**Finding the strain along [001] under uniaxial stress that gives CoNi3B2 (Fmm2) a chosen density**

At which strain along [001] under uniaxial stress does the density of CoNi3B2 (Fmm2) come to 8.443 g/cm³, within 0.007 g/cm³? Calculations with PBEsol in VASP 6.6.1 answer this. Runs are available only at the following settings: -2, -1, 0, +1 and +2 %.

The first run, at 0 %, gives 8.412 g/cm³. Going to -2 % is the natural next step, because the value is too low and stretching a crystal usually lowers its density. The run at -2 % gives 8.479 g/cm³. Drawing a straight line through the last two results puts the target near -0.9 %. The closest setting on offer is -1 %, and it gives 8.445 g/cm³. That falls within the tolerance, which completes the search in three runs.